Calculations with WC in SIESTA are used to find a suitable pressure for KBiF6 (P4_2/mcm). The target is a lattice parameter a of 5.3681 Å. The tolerance is 0.0090 Å. Calculations are restricted to the settings 0, 2, 4 and 8 GPa.

The starting setting is 0 GPa. The calculated value there is 5.4375 Å.

The value so far is too high. Since pressure usually shortens the lattice parameters, the next setting is taken from the side this points to. That setting is 2 GPa. It gives 5.3833 Å.

The change moved the value toward the target without reaching it. The next run continues in the same direction, at 4 GPa. It gives 5.3401 Å.

The search ends without a match. The settings 2 GPa and 4 GPa are adjacent, and their results bracket the target of 5.3681 Å. Neither is close enough. The nearest result is 5.3833 Å, from 2 GPa. Interpolating linearly between them gives about 2.7 GPa.

The table below lists all runs described above, in the order in which they were made.

| pressure (GPa) | a (Å) |
|---|---|
| 0 | 5.4375 |
| 2 | 5.3833 |
| 4 | 5.3401 |